For NaNbO3 (R-3), I'm looking for the strain along [11-20] under uniaxial stress that gives a mean nearest-neighbour distance of 1.9979 Å ± 0.0002 Å, using PBE in the unnamed code. Calculations were possible at -2, -1, 0, +1 and +2 %, and at no other settings.

The first calculation, at 0 %, gives 1.9974 Å. Stretching a crystal usually moves its atoms apart. Given that the value is too low, +2 % is the sensible next setting, and it gives 1.9984 Å. Drawing a straight line through the last two results puts the target near +1.0 %. I ran the nearest setting, +1 %, and got 1.9979 Å. That meets the target of 1.9979 Å within the tolerance. The search is finished.